To find which of 16 crystals that contain silicon reaches a maximum zone-centre phonon frequency without LO shift of 1299 cm⁻¹, to within 30 cm⁻¹, the candidates go through LDA calculations in Quantum ESPRESSO one at a time.

For each candidate, the table below gives its mean atomic mass, which is known beforehand.

```
candidate     structure  mean atomic mass (u)
ZnSiN2              R3m                 30.37
PtIrSi     half-Heusler                138.46
SiSn               Pmma                 73.40
NbNiSi     half-Heusler                 59.89
FeSi          CsCl type                 41.97
HfSiO4            I-4m2                 45.10
LiCu2Si         Heusler                 40.53
SiSn3C4           P-43m                 54.03
RuSi2          fluorite                 52.41
Li2SiN2          I4/mmm                 14.00
K2SiF6            Fm-3m                 24.47
PdPtSi     half-Heusler                109.86
MgNi3Si           Pm-3m                 45.69
Mg2SiGeO6            R3                 24.53
CoSi          CsCl type                 43.51
Si2GeSn           P-4m2                 61.88
```

Within crystals that contain silicon, earlier results link a higher mean atomic mass to a lower maximum zone-centre phonon frequency without LO shift in most cases. That link steers the choice. First up is MgNi3Si, which gives 566 cm⁻¹. The value is below the target, so the next choice is Li2SiN2, with a lower mean atomic mass of 14.00 u, and it gives 1280 cm⁻¹. That is close enough to the target to end the search, after two runs, with this crystal.